### Search for a target band gap among crystals with the spinel structure

To identify which of 10 crystals with the spinel structure has a band gap of 0.5 eV within 0.1 eV, we compute the band gap of individual candidates sequentially with WC in SIESTA. The geometries used here were obtained from an earlier relaxation with PBE.

The following table gives the known mean atomic mass for all candidates.

```
candidate  mean atomic mass (u)
ZnFe2Se4                     70
MgCo2O4                      29
Cr2CdS4                      49
Mn2ZnSe4                     70
Y2ZnSe4                      80
MgGa2O4                      33
Cr2CdSe4                     76
Mn2NiS4                      42
ZnAl2Se4                     62
Al2CdS4                      42
```

Within crystals with the spinel structure, a higher mean atomic mass has mostly been found together with a smaller band gap in previous results, and this observation informs which candidate is examined next.

The search starts with MgCo2O4, which gives 0.7 eV. This result is too high, so a crystal with a higher mean atomic mass is chosen next: MgGa2O4, with a mean atomic mass of 33 u. It gives 3.0 eV. The result for MgGa2O4 moved away from the target, contrary to the rule of thumb, indicating that the mean atomic mass is not the only factor. The search continues. With the result too high, Y2ZnSe4 is selected for its higher mean atomic mass (80 u). Its calculated value is 0.2 eV. A linear estimate from the two most recent results suggests a mean atomic mass of approximately 75 u. The nearest remaining candidate is Cr2CdSe4, with 76 u, which yields 0.5 eV. Its result meets the target of 0.5 eV, so this is the crystal that was looked for.